# Search over biaxial strain in its plane for the target minimum direct gap of SiGe2P3 (single layer)

For SiGe2P3 (single layer), we vary the biaxial strain in its plane and calculate the minimum direct gap with PBE+D3(BJ) in VASP 6.6.1 until it meets 1.670 eV, within 0.020 eV. All calculations use structures relaxed beforehand with PBE. The available runs cover 0, +1.5, +3 and +4.5 % and no other settings.

At +3 %, the first calculation yields 1.490 eV. The value lies below the target. A single run gives no direction, so we try +4.5 % next and obtain 1.304 eV. The last two runs, joined by a straight line, point to roughly +1.5 %. At +1.5 %, the nearest available setting, the result is 1.662 eV. The run at +1.5 % gives 1.662 eV, which meets the target of 1.670 eV. The search takes three runs.

All runs described above appear in the table below, in the order in which they ran.

| strain (%) | minimum direct gap (eV) |
|---|---|
| 3 | 1.490 |
| 4.5 | 1.304 |
| 1.5 | 1.662 |